At which pressure does the lattice parameter a of GeSn4C3 (P3m1) reach 3.6851 Å, within 0.0050 Å? rev-vdW-DF2 calculations in Quantum ESPRESSO answer this. Calculations are available only at the following settings: 0, 2, 4 and 8 GPa.

The search begins at 8 GPa, with a result of 3.6087 Å.

It is known that pressure usually shortens the lattice parameters. As the value is too low, the search moves to 4 GPa and obtains 3.6568 Å.

A linear estimate from the last two runs points to about 1.6 GPa. The closest setting available is 2 GPa, which gives 3.6825 Å.

With this value inside the tolerance, the search is complete after three runs.